## Finding a crystal with a set band gap among crystals that contain selenium

To find which of 11 crystals that contain selenium reaches a band gap of 1.323 eV within 0.050 eV, we ran HSE06+D3(BJ) calculations in VASP, one candidate at a time. The structures used here had been relaxed beforehand with PBE+D3(BJ). The candidates and their already known mean atomic masses were as follows.

```
candidate           mean atomic mass (u)
In2SeS (Cm)                        85.17
Ga3InTe2Se2 (P3m1)                 92.14
Al3GaIn4Se4S4 (Pm)                 65.88
AlIn3TeSe3 (P3m1)                  91.99
K4SrSe2F2 (P4/mmm)                 48.88
GeSn3Se8 (P2/m)                    88.38
GaInSeS (Pm)                       73.89
Sn3Se2S4 (Cm)                      71.37
Sb4Se3S3 (Pm)                      82.01
Al2SeS (R3m)                       41.25
GaSe (R3m)                         74.35
```

Earlier results for crystals that contain selenium showed that those with a higher mean atomic mass mostly have a smaller band gap. This guided the choice of candidates.

1. We started with Al3GaIn4Se4S4, which gave 1.864 eV.
2. Too high. The next candidate, In2SeS, had a higher mean atomic mass of 85.17 u and came out at 1.309 eV.

This was the crystal we were looking for, so the search ended after two runs.